At what biaxial strain in the (100) plane does Ta3VO10 (Amm2) reach a band gap of 1.796 eV, to within 0.010 eV? To find out, we run PBE calculations in GPAW 26.7.0 at several settings. Only the following settings are available for runs: 0, +0.75, +1.5 and +2.25 %.

At +2.25 %, the first calculation comes out at 1.666 eV. With the first run at the end of the range already too low, every remaining candidate lies on one side. The workflow picks +0.75 % and obtains 1.798 eV. At +0.75 % we reach 1.798 eV, so the target is met. In all, two runs were needed. Interpolated between runs, the setting for exactly 1.796 eV comes to about +0.773 %.